The question is which pressure brings the density of NiRu3 (Pmmm) to 11.69 g/cm³, within 0.01 g/cm³. Calculations with rev-vdW-DF2 in CP2K answer it. Runs are available only at 0, 2.5, 5 and 7.5 GPa.

The search begins at 0 GPa, with a result of 11.50 g/cm³. The value is too low. Since pressure raises the density, the next setting is 2.5 GPa, which gives 11.60 g/cm³. By a linear estimate the target lies at about 4.8 GPa. The next run is at the nearest available setting, 5 GPa: 11.69 g/cm³. This meets the target of 11.69 g/cm³ within tolerance, so no further runs are needed.